Among 11 crystals of the Cu3Au type that contain aluminium, I searched for one whose Young's modulus equals 59 GPa to within 5 GPa, using MACE-MPA-0 calculations in MACE, one candidate at a time.

For reference, the candidates and their formation energy, known from earlier calculations, are:

| candidate | formation energy (eV/atom) |
|---|---|
| La3Al | -0.185 |
| ZrAl3 | -0.471 |
| Al3Rh | -0.507 |
| TiAl3 | -0.388 |
| Al3In | 0.145 |
| Al3Ag | 0.038 |
| HfAl3 | -0.379 |
| AlPd3 | -0.608 |
| AlFe3 | -0.176 |
| AlPt3 | -0.698 |
| Al3Ni | -0.222 |

In earlier results for crystals of the Cu3Au type that contain aluminium, the ones whose formation energy is higher mostly have a Young's modulus that is lower. This trend, which I apply only within crystals of the Cu3Au type that contain aluminium, guided the choice. The first candidate is Al3Rh, whose Young's modulus comes out as 132 GPa. Because this is too high, I picked La3Al next, with a higher formation energy (-0.185 eV/atom). The calculation yields 59 GPa. With this result, the crystal meets the target value 59 GPa, and no further candidates were needed.